Picking one of the crystals that contain lead by its longitudinal speed of sound

The task: among 11 crystals that contain lead, find one whose longitudinal speed of sound is 2.539 km/s, within 0.100 km/s. We run PET-MAD-S 1.6 in UPET for one crystal at a time.

We do not need to calculate the mean atomic mass. It is known for all candidates:

```
candidate     structure  mean atomic mass (u)
Si6SnPb             R3m                 61.80
Cs2CdPbF6          R-3m                 69.94
LaSnPb2          P4/mmm                168.00
Ge5PbC6            P3m1                 53.53
Pb8Te7Se           C2/m                164.36
Si4Ge4PbC            Cm                 62.21
Cu6SnPb            Pmm2                 88.40
Li4PbSe2I2       P4/mmm                 71.86
ZnCu2PbSe2S2       Fmm2                 77.72
GeSn2Pb            Pmm2                129.31
Ge3Sn5Pb2            Cm                122.58
```

Earlier results for crystals that contain lead show that those with a higher mean atomic mass mostly have a lower longitudinal speed of sound. We use this to guide the choice.

Our first calculation is for Pb8Te7Se. It gives 2.889 km/s. Too high. The next candidate should have a higher mean atomic mass. We choose LaSnPb2, whose mean atomic mass is 168.00 u, and get 2.533 km/s. It meets the target within the tolerance. We have found our crystal.